Using PBEsol in VASP, we calculate the elastic constant C33 of 16 crystals that contain nitrogen in sequence until one reaches 621.70 GPa within 20.00 GPa. The candidates and their formation energy, as obtained in earlier calculations, are:

```
candidate	structure	formation energy (eV/atom)
Zr2TaNbN4	P-6m2	-1.6102
GaInN2	P-4m2	-0.2736
Y2ScInN4	I-4m2	-1.3741
CuAsN2	I-42d	0.3476
Sc4InN5	I4/mmm	-1.6175
Ga2PN	R3m	-0.2431
Pt3N	P6_322	0.6490
AlIn2AsN2	I-4m2	-0.2814
RbN3	P4/mmm	-0.2312
Zr2HfN3	I4/mmm	-1.9758
AlInB2N4	R3m	-0.4864
YIn4N5	I4/m	-0.2766
TiNbN	P3m1	-1.2531
Ta2WN3	P-62m	-1.0354
Zr3C2N	I4/mmm	-1.3131
Al2GaAsN2	P3m1	-0.6689
```

Among crystals that contain nitrogen, previous calculations indicate that those with a higher formation energy tend to have a lower elastic constant C33. The search uses this trend.

First, Pt3N is calculated, yielding 302.00 GPa. Too low: the next candidate needs a lower formation energy. Al2GaAsN2, at -0.6689 eV/atom, yields 261.57 GPa. Against expectation, the value for Al2GaAsN2 moved away from the target, showing that formation energy is not all that counts. To raise the result, the search moves to a lower formation energy with Zr2HfN3 (-1.9758 eV/atom), which gives 607.23 GPa. This is the crystal sought, and the search ends after three runs.